Strain along [1-100] under uniaxial stress as a control of the density in ZrSnSe2S2 (P3m1)

We determine the strain along [1-100] under uniaxial stress at which the density of ZrSnSe2S2 (P3m1) reaches 5.130 g/cm³, within 0.005 g/cm³, using PBE+D3(BJ) calculations in VASP. Calculations are available only at -2, -1, 0, +1 and +2 %.

At 0 %, the first calculation yields 5.075 g/cm³. It is known that stretching a crystal usually lowers its density. As the result was too low, the search moved to −1 % and obtained 5.103 g/cm³.

The linear estimate from the last two runs places the target near −2.0 %. We run at −2 %, the closest available setting, and obtain 5.131 g/cm³. This value falls within the tolerance, and no further runs are needed.